The aim is to find the share of Ge replaced by Si giving Ge2SnN4 (Pm) an estimated Vickers hardness of 8.89 GPa, accurate to 0.10 GPa. Each run is a PBEsol calculation in the unnamed code. The set of possible runs is fixed: 0, 25, 50, 75 and 100 %.

Starting at 0 %, the result is 8.49 GPa.

With the first run at the end of the available range and its result too low, the search can only move one way. Next is 25 %, which gives 8.93 GPa. This is within tolerance. The answer is 25 %, where the value is 8.93 GPa, found after two runs.